Which biaxial strain in its plane puts the work function of CdO (single layer) at 4.49 eV, within 0.04 eV? Calculations with PBE in GPAW settle it. Runs are only available at -2.4, -1.2, 0, +1.2 and +2.4 %.

At 0 % the result is 4.30 eV. Too low, but one run can't show which way to move. A second run at -2.4 %: 3.88 eV. A straight line through the last two runs reaches the target at about +1.1 %. The nearest available setting is +1.2 %, which gives 4.47 eV. Close enough to 4.49 eV, so that ends the search after three runs.